The question is at which biaxial strain in the (100) plane the refractive index at 589 nm of MgSiAs2 (I-42d) reaches 4.40, to within 0.01. Calculations with GPAW at the PBEsol level are used to answer it. Calculations are, however, available only at -4.5, -3, -1.5 and 0 %, so the answer must be drawn from these settings alone.

The calculation at 0 % returns 4.46. At the extreme setting tried first, the value came out too high. This leaves only the settings on one side of it, and of these −3 % is the next to be tried, yielding 4.37. Taking the last two results to lie on a straight line gives an estimate of about −2.0 %, and the run is made at the nearest available setting, −1.5 %. It gives 4.41. With the target met to within the tolerance, nothing further is required.

The calculations just described are summarised, run by run and in the order performed, in the following table.

| strain (%) | refractive index at 589 nm |
|---|---|
| 0 | 4.46 |
| −3 | 4.37 |
| −1.5 | 4.41 |